An effective electron mass of 0.53 mₑ, within 0.01 mₑ, is looked for among 13 crystals of four elements. Candidates are calculated singly with r2SCAN+rVV10 in VASP 6.6.1. The crystal structures had been relaxed with PBEsol before these calculations.

From earlier calculations, the following values of band gap are available for the candidates:

```
candidate,structure,band gap (eV)
LuGa2BiO6,P-3m1,2.0
YScAl2N4,Pmm2,1.2
ScInSi2O7,C2,4.2
LiGeBO4,I-4,5.3
GaInB2N4,P3m1,0.8
TaInGe2O6,P4/mmm,1.0
AlIn3SbAs3,Pmm2,0.4
Ba2ScTaO6,Pmm2,1.6
Sr2HfSnO6,P4/mbm,3.7
BaSr2Ti3O9,P4/mmm,2.3
Ti2SnPb3O9,P4mm,2.0
ZrHfGe2O8,I-4m2,5.0
ScAl2GaN4,Cm,3.5
```

Earlier results for crystals of four elements show that those with a larger band gap mostly have a larger effective electron mass. This was used to guide the choice of candidates.

For LiGeBO4, the first candidate, an effective electron mass of 0.58 mₑ is calculated.

With the result above the target, ZrHfGe2O8 is calculated next, as its band gap of 5.0 eV is smaller. This yields 0.52 mₑ.

The target of 0.53 mₑ is met within the tolerance, so this crystal is the one that was looked for.